We want to find the share of Ge replaced by Sn at which the lattice parameter c of Ni2Pd4Ge3 (Amm2) reaches 6.651 Å, within 0.030 Å. We answer this with calculations using optB88-vdW in SIESTA. Only the following settings are possible for the runs: 0, 33.3, 66.7 and 100 %.

The first result, at 33.3 %, is 6.738 Å. The result is too high. One run is not enough to show the direction. So we also run at 0 %, which gives 6.584 Å. The settings 0 % and 33.3 % are neighbours. The target of 6.651 Å lies between their results. Neither result is within the tolerance. The closest one is 0 %, with 6.584 Å. A straight line between the two results reaches the target at about 14 %.